Crystals that contain antimony with a prescribed bulk modulus

Calculations with r2SCAN in the unnamed code, done one candidate at a time, are used to find which of 8 crystals that contain antimony has a bulk modulus of 37.96 GPa within 2.00 GPa. Earlier calculations give the mean nearest-neighbour distance of each candidate, as listed below.

```
candidate          mean nearest-neighbour distance (Å)
SbO (Pm-3m)                                     2.3167
In3Sb2P (I-4m2)                                 2.7193
Ca2Sb (I4/mmm)                                  3.2031
SrBiSbO6 (P312)                                 2.0739
GaIn5SbAs5 (P3m1)                               2.6193
InAlSb2 (I-42d)                                 2.7163
KSnSb (P6_3mc)                                  3.1300
Ga6SbAs2P3 (C2)                                 2.4124
```

Within crystals that contain antimony, earlier results link a larger mean nearest-neighbour distance to a lower bulk modulus in most cases, which guides the choice of candidates. For SbO, the first candidate, the calculation gives 116.24 GPa. Since the result exceeds the target, Ca2Sb follows, its mean nearest-neighbour distance being larger at 3.2031 Å. The result is 37.68 GPa. This crystal matches the target of 37.96 GPa and is the one that was looked for. The search ends after two runs.